Task: find the strain along [001] under uniaxial stress that brings the volume per atom of Y4Sc3InN8 (P2/m) to 13.33 Å³. The result may deviate by 0.02 Å³. We compute with PET-MAD-S 1.6 in UPET. We can run the calculation at -2, -1, 0, +1 and +2 %, and at no other setting.

The first run is at -1 %. It gives 13.07 Å³. The value so far is too low. We know that stretching a crystal usually gives it more volume. The next setting is therefore +1 %. It gives 13.24 Å³. The linear estimate from the last two runs is about +2.1 %. We run the nearest setting, +2 %. The result is 13.33 Å³. This matches the target of 13.33 Å³ within the tolerance. The search ends after three runs.